### Screening crystals that contain zirconium by formation energy

Using VASP with PBEsol, candidates from 12 crystals that contain zirconium are calculated one by one until the formation energy matches -2.991 eV/atom within 0.100 eV/atom. Earlier calculations give the mean nearest-neighbour distance of each candidate, listed in the table below.

```
candidate    structure  mean nearest-neighbour distance (Å)
ZrNb3C2N2         P3m1                               2.2104
Zr2NiPt         P4/mmm                               2.7911
Zr3HfC4           Cmmm                               2.3215
ZrHf2CN2          Imm2                               2.2534
Sc2Zr4GaTe2       Amm2                               2.8201
ZrTiN2            P3m1                               2.1777
Zr3HfS8          P-4m2                               2.5308
ZrNbO4            Pmmm                               2.0476
ZrPtGe2         Pmc2_1                               2.6039
Zr2HfWF12         R-3m                               2.0307
Zr2Ir           I4/mcm                               2.7860
ZrTaB2          P4/mmm                               2.3470
```

The choice is guided by earlier results for crystals that contain zirconium, where a higher formation energy is mostly found together with a larger mean nearest-neighbour distance.

We start with ZrPtGe2. Its formation energy comes out as -0.550 eV/atom. Since the result is too high, we pick a crystal with a smaller mean nearest-neighbour distance, namely Zr2HfWF12 (2.0307 Å), and get -2.937 eV/atom. Since the result lies within the tolerance, the search is over and this crystal is the one sought.